This section looks for the pressure that gives Sc2AlP3 (P-6m2) a mean nearest-neighbour distance of 2.53 Å, within 0.01 Å. All runs use PBEsol in VASP 6.6.1. Calculations are available only at 0, 2.5, 5 and 10 GPa.

The search starts at 5 GPa. The result is 2.56 Å.
A result that is too high calls for a change of setting. The change is chosen because pressure usually brings the atoms closer together. 10 GPa is taken next. It yields 2.53 Å.
The target of 2.53 Å is reached within the tolerance. The search ends after two runs.